In this exercise I search 10 crystals of space group Pm for a density of 6.57 g/cm³, within 0.20 g/cm³, calculating one candidate at a time with r2SCAN in the unnamed code.

The mean atomic mass of each candidate is already known and listed below.

| candidate | mean atomic mass (u) |
|---|---|
| CuAg3Pd2Sn2 | 104.68 |
| TiNb3Ru5Mo | 92.79 |
| NaScBi2Sb2 | 121.57 |
| Ti2NbAl5Co4 | 46.61 |
| Zr4W3MoSi8 | 77.32 |
| HfTaW2Si4 | 104.93 |
| HfTi2MoSi4 | 60.31 |
| GaIn3Sb2AsP | 95.45 |
| Gd3YSc4O12 | 46.62 |
| Si7Ge | 33.65 |

Among crystals of space group Pm, earlier results show that a higher mean atomic mass mostly comes with a higher density. So I use the mean atomic mass to decide which candidate to try.

1. My first calculation is for NaScBi2Sb2, which gives 7.18 g/cm³.
2. Since the value is too high, I move to HfTaW2Si4, whose mean atomic mass is lower at 104.93 u. The result is 11.56 g/cm³.
3. Against the rule of thumb, HfTaW2Si4 takes me further from the target. The mean atomic mass alone does not decide the result, and I go on. I need a lower value, so I go to a crystal with a lower mean atomic mass. For Gd3YSc4O12, with 46.62 u, I get 6.22 g/cm³.
4. I need a higher value, so I go to a crystal with a higher mean atomic mass. For HfTi2MoSi4, with 60.31 u, I get 6.65 g/cm³.

With this result I have found the crystal I was looking for.